Searching among crystals of two elements for a crystal with a chosen longitudinal speed of sound

This search looks among 10 crystals of two elements for a longitudinal speed of sound of 5.165 km/s within 0.200 km/s. Each candidate is calculated in turn with PBEsol in VASP. From earlier calculations, volume per atom is already known for each candidate:

| candidate | structure | volume per atom (Å³) |
|---|---|---|
| SiGe | Cm | 21.29 |
| NiRu3 | P-6m2 | 12.74 |
| AlN | P6_3/mmc | 9.77 |
| MoN | P6_3mc | 9.84 |
| NaCl | rock salt | 21.88 |
| PdSi | CsCl type | 13.79 |
| Cr2B | I4/mcm | 9.12 |
| WMo | Cmmm | 15.54 |
| MnSi | CsCl type | 10.60 |
| WAs | I4_1md | 16.04 |

For crystals of two elements, earlier results indicate that longitudinal speed of sound mostly falls where volume per atom is larger. The search uses this to pick candidates.

1. For the first candidate, MoN, the longitudinal speed of sound comes out at 8.559 km/s.
2. Since the result is above the target, WAs is chosen next for its larger volume per atom of 16.04 Å³. Its result is 5.026 km/s.

The target is reached with WAs, at 5.026 km/s. In total, two runs were needed.